We determine at what pressure the density of ZrTi4N5 (Immm) comes to 6.07 g/cm³ within a tolerance of 0.01 g/cm³. The calculations are carried out with PBEsol in Quantum ESPRESSO 7.5. The setup permits computations at 0, 1.5, 3 and 6 GPa, and no further settings are included in the series.

At 3 GPa, the starting point of the search, the result is 6.01 g/cm³. As the current result is too low and pressure raises the density, the search continues on the side this indicates, with 6 GPa. That run gives 6.07 g/cm³. Since this falls inside the tolerance, the search ends, after two runs in total.